Crystals that contain barium screened for band gap

I used PBE0+D3(BJ) in the unnamed plane-wave code to find which of 10 crystals that contain barium reaches a band gap of 4.42 eV. The tolerance was 0.03 eV, and each run covered one candidate. The geometries come from an earlier relaxation with PBEsol. That is not the method behind the values here. This table lists the known mean atomic mass of every candidate.

```
candidate,mean atomic mass (u)
Ba2ZrSnO6 (P4/mmm),58.06
Ba3SrZr2Sn2O12 (I4mm),55.57
BaSr3Zr2Sn2O12 (I4mm),50.60
Ba2ZrTiO6 (Fm-3m),50.97
BaSrZrTiO6 (F-43m),46.00
BaSrHfTiO6 (Pmmm),54.73
BaCaHf2O6 (Pm),63.04
BaCaTi2O6 (Pm),36.91
BaSrZrSnO6 (I4/mmm),53.09
BaSrTi2O6 (R3m),41.67
```

Earlier results tell us something about crystals that contain barium. When the mean atomic mass is higher, the band gap is mostly larger too. I relied on that.

The first candidate is Ba3SrZr2Sn2O12. Its band gap comes out as 4.87 eV. The value is too high. Next came BaSr3Zr2Sn2O12, with a lower mean atomic mass of 50.60 u. That gives 5.06 eV. With BaSr3Zr2Sn2O12, the rule of thumb failed. Other factors besides mean atomic mass matter here. Being too high, the result points towards a lower mean atomic mass. The choice falls on BaCaTi2O6 (36.91 u), which gives 4.42 eV. So this is the crystal that meets 4.42 eV.